We look for a crystal among 9 crystals of two elements whose net spin moment per atom is 0.72 μB, to within 0.04 μB. Each candidate is calculated in turn, using PBE+rVV10L in VASP. The crystal structures were relaxed beforehand with PBEsol.

The candidates and their densities of states near the Fermi level, known from earlier calculations, are shown in the table below.

```
candidate         DOS within 0.2 eV of the Fermi level (states/eV per atom)
FeCo (Cmmm)                                                           0.864
V3Se4 (C2/m)                                                          0.498
FeTe (NiAs type)                                                      0.823
Co2Rh (P-3m1)                                                         1.049
V3Te4 (C2/m)                                                          0.720
VO2 (rutile)                                                          0.489
CoRh (R-3m)                                                           1.495
VPd3 (I4/mmm)                                                         0.825
V3S4 (C2/m)                                                           0.467
```

Within crystals of two elements, the densities of states near the Fermi level and net spin moments per atom from earlier results mostly rise together. A higher density of states near the Fermi level thus points to a larger net spin moment per atom. This guides which candidate is tried next. First, V3Te4 is calculated. The result is 0.30 μB. The result falls short of the target. So we choose FeCo, whose density of states near the Fermi level is higher at 0.864 states/eV per atom. Its result is 2.15 μB. The target is estimated at a density of states near the Fermi level of about 0.753 states/eV per atom by a straight line through the last two points, and FeTe, with 0.823 states/eV per atom, is the closest remaining choice. It gives 0.75 μB. The tolerance is met by this crystal. The search took three runs in total.